### Search over share of As replaced by Sn for a target lattice parameter c in KHgAs (P6_3/mmc)

The search described below seeks the share of As replaced by Sn at which KHgAs (P6_3/mmc) has a lattice parameter c of 9.992 Å, within 0.020 Å, with every run done with PBEsol in the unnamed code. Runs are available at 0, 5.56, 12.5 and 25 % and at no other settings, which means the setting in question can only be one of these.

The first run, at 12.5 %, gives 10.128 Å. This is too high, and since one run alone does not show which way to go, a second run is made at 0 %, giving 9.947 Å. From a straight line through the last two runs, the target should be reached at about 3.1 %. The next run is therefore made at 5.56 %, the nearest setting available, and gives 10.025 Å. No available setting met the tolerance. The target 9.992 Å lies between the results for 0 % and 5.56 %, which are neighbours among the settings, but neither came close enough. The nearer of the two is 5.56 %, at 10.025 Å, and a straight line between the two results reaches the target at about 3.2 %.

The table below lists every run described above, in the order in which it was carried out.

```
share replaced (%)   c (Å)
12.5                10.128
0                    9.947
5.56                10.025
```